Candidates from crystals of space group P3m1 that contain selenium with a prescribed entropy at 298 K

Which of 14 crystals of space group P3m1 that contain selenium has an entropy at 298 K of 37.5 J/(K·mol of atoms) within 0.5 J/(K·mol of atoms)? To answer this, candidates were calculated one after another using PET-OMAD-S as implemented in UPET 0.3.1. For all candidates, the mean atomic mass is available beforehand, as listed below.

| candidate | mean atomic mass (u) |
|---|---|
| ZnCdSe2 | 83.9 |
| MgBeSe2 | 47.8 |
| CdHgSeS | 106.0 |
| MgCd2Te2Se | 97.2 |
| Zn2SeS | 60.4 |
| MgCdSeS | 61.9 |
| MgCd2Se3 | 81.0 |
| Cd2SeS | 84.0 |
| Zn2CdTeSe2 | 88.1 |
| MgZnSeS | 50.2 |
| ZnCdSeS | 72.2 |
| MgZn2TeSe2 | 73.4 |
| MgZnSe2 | 61.9 |
| MgCdSe2 | 73.7 |

Among crystals of space group P3m1 that contain selenium, a higher mean atomic mass has in earlier results mostly gone with a higher entropy at 298 K. The selection of candidates was guided accordingly.

The first candidate is MgBeSe2, for which the entropy at 298 K comes out at 28.4 J/(K·mol of atoms). As the result falls short of the target, we turned to ZnCdSe2, whose mean atomic mass is higher (83.9 u). The calculated value is 40.2 J/(K·mol of atoms). Joining the last two points by a straight line suggests a mean atomic mass of roughly 75.6 u. We therefore calculated MgCdSe2 (73.7 u), the closest of those left, obtaining 39.2 J/(K·mol of atoms). A straight line through the last two results puts the target at a mean atomic mass of about 56.4 u. Of the remaining candidates, Zn2SeS comes closest (60.4 u), and it gives 33.0 J/(K·mol of atoms). From the last two results, a linear estimate gives a mean atomic mass of approximately 70.1 u. Among the candidates not yet calculated, ZnCdSeS (72.2 u) is nearest, and its value is 37.1 J/(K·mol of atoms). This crystal meets the requirement, and no further candidates were examined.